Which of 12 crystals of space group Imm2 has a minimum direct gap of 3.77 eV, within 0.10 eV? I calculate the minimum direct gap one candidate at a time with HSE06@PBE in GPAW 26.7.0. Structures had been relaxed with r2SCAN prior to these runs. Known values of the mean atomic mass for the candidates:

| candidate | mean atomic mass (u) |
|---|---|
| Cd4HgTe5 | 128.82 |
| AlGa2N3 | 34.74 |
| Ga5As4P | 67.93 |
| AlGa4Sb5 | 91.47 |
| Cd2SiH2O5 | 33.49 |
| Hf3Si3N8 | 52.27 |
| MgCdHgTe3 | 120.02 |
| MgZn2O3 | 33.84 |
| SiGe2SnO8 | 35.00 |
| Na3PN2O6 | 18.66 |
| AlIn2As2P | 72.91 |
| Al2GaSb3 | 81.49 |

For crystals of space group Imm2, earlier results show mean atomic mass and minimum direct gap mostly moving in opposite directions: a higher mean atomic mass usually means a smaller minimum direct gap. I pick candidates accordingly.

The first candidate is Cd4HgTe5, and its minimum direct gap comes out as 1.01 eV. That is too low, so I turn to a crystal with a lower mean atomic mass: Hf3Si3N8, at 52.27 u. It gives 3.36 eV. A linear estimate places the target at about 38.91 u in mean atomic mass. Among the remaining crystals, SiGe2SnO8 (35.00 u) is nearest. Its result is 3.73 eV. The result is close enough to 3.77 eV. I take this crystal as the answer.